The search covers 9 crystals that contain tantalum. Target: a maximum zone-centre phonon frequency without LO shift of 194 cm⁻¹, within 20 cm⁻¹. Each candidate is calculated in turn, with SevenNet-0 in SevenNet.

The table below gives the known mean atomic mass of each candidate.

```json
[
  {"candidate": "Ba2TiTaO6", "structure": "P4/mmm", "mean atomic mass (u)": 59.9},
  {"candidate": "Ta2WCN2", "structure": "P3m1", "mean atomic mass (u)": 97.6},
  {"candidate": "Sr2TaBiO6", "structure": "R-3", "mean atomic mass (u)": 66.1},
  {"candidate": "TaTeS", "structure": "F-43m", "mean atomic mass (u)": 113.5},
  {"candidate": "Hf2Ta5C7", "structure": "I4/mmm", "mean atomic mass (u)": 96.1},
  {"candidate": "K2TaNbS6", "structure": "Fm-3m", "mean atomic mass (u)": 54.4},
  {"candidate": "Ta3Cu2", "structure": "I4/mmm", "mean atomic mass (u)": 134.0},
  {"candidate": "Ba2HfTaO6", "structure": "Fm-3m", "mean atomic mass (u)": 73.0},
  {"candidate": "TaNbW2", "structure": "Heusler", "mean atomic mass (u)": 160.4}
]
```

Among crystals that contain tantalum, a higher mean atomic mass mostly goes with a lower maximum zone-centre phonon frequency without LO shift. Earlier results show this. The choice of candidate follows it.

Ba2HfTaO6 is calculated first. It gives 632 cm⁻¹.

Too high. TaNbW2, with a higher mean atomic mass of 160.4 u, comes next. It yields 153 cm⁻¹.

The result is too low. Next is Ta3Cu2, with a lower mean atomic mass (134.0 u). It gives 182 cm⁻¹.

This crystal meets the target of 194 cm⁻¹. The search stops.